I sought the biaxial strain in the (0001) plane at which the volume per atom of NaTaN2 (R-3m) comes to 12.271 Å³ with a tolerance of 0.040 Å³, running LDA calculations in SIESTA at several settings. The available data are limited to the settings 0, +1.5, +3 and +4.5 %.

The first run, at 0 %, gives 11.468 Å³.

The value so far is too low. Since stretching a crystal usually gives it more volume, I move to +3 %, which gives 12.013 Å³.

Drawing a straight line through the two most recent points, I expect the target at about +4.4 %. The nearest setting I can use is +4.5 %, giving 12.288 Å³.

With this result inside the tolerance, no further runs are needed. The search took three runs.

All of the runs discussed so far appear in the table that follows, in the order in which I performed them.

```
strain (%)  volume per atom (Å³)
0                         11.468
3                         12.013
4.5                       12.288
```